Locating the wanted Fermi velocity among crystals of three elements

The search covers 9 crystals of three elements and looks for a Fermi velocity of 5.1 ×10⁵ m/s within 0.1 ×10⁵ m/s. Each candidate is calculated in turn with PBEsol in VASP 6.6.1. Each candidate's mean nearest-neighbour distance, as obtained in earlier calculations, is given here.

| candidate | structure | mean nearest-neighbour distance (Å) |
|---|---|---|
| Co2SO | P3m1 | 1.947 |
| TiTaMo2 | Pmmm | 2.695 |
| PdPtSe2 | P-3m1 | 2.617 |
| GaNi2Ru | Heusler | 2.501 |
| LuInPd2 | Heusler | 2.866 |
| VMnC2 | Amm2 | 1.807 |
| TaAlPt2 | P4/mmm | 2.683 |
| YAuO2 | P3m1 | 2.293 |
| MnAgBr2 | R3m | 2.509 |

The choice is guided by earlier results for crystals of three elements: a larger mean nearest-neighbour distance there mostly comes with a higher Fermi velocity. Run 1: GaNi2Ru, giving 1.5 ×10⁵ m/s. This is too low, so the next candidate has a larger mean nearest-neighbour distance: LuInPd2, with 2.866 Å. It gives 7.4 ×10⁵ m/s. Linear estimate: mean nearest-neighbour distance of about 2.724 Å. Nearest remaining candidate: TiTaMo2 (2.695 Å), giving 4.8 ×10⁵ m/s. After three runs, the search stops with no crystal found. The results and the guiding rule place the required mean nearest-neighbour distance between 2.695 Å and 2.866 Å. None of the remaining candidates lies there, and the nearest value obtained is 4.8 ×10⁵ m/s, for TiTaMo2.